The task is to pick, from 8 films with (111) faces, a crystal whose surface energy is 2.56 J/m², give or take 0.08 J/m². Each candidate is calculated in turn with LDA, using VASP 6.6.1. The table below lists the mean nearest-neighbour distance of each candidate, known from earlier calculations.

| candidate | crystal structure | film | mean nearest-neighbour distance (Å) |
|---|---|---|---|
| LuMg3(111) | Cu3Au type | 13.0 Å | 3.1526 |
| Ni(111) | fcc | 9.9 Å | 2.4069 |
| Mg3Cd(111) | Cu3Au type | 12.5 Å | 3.0550 |
| CoSi2(111) | fluorite | 18.3 Å | 2.2798 |
| Sn(111) | fcc | 8.2 Å | 3.1549 |
| PtSn2(111) | fluorite | 7.6 Å | 2.7514 |
| InPd3(111) | Cu3Au type | 6.8 Å | 2.7450 |
| FeNi3(111) | Cu3Au type | 6.0 Å | 2.4107 |

Among films with (111) faces, a larger mean nearest-neighbour distance mostly goes together with a lower surface energy, as earlier results show. This gives us a useful hint for choosing the next candidate. We begin the search with LuMg3(111). The result is 0.98 J/m². Too low, so next comes FeNi3(111) with a smaller mean nearest-neighbour distance of 2.4107 Å, giving 2.58 J/m². This falls within the tolerance, so the search is complete after two runs, and this crystal is our answer.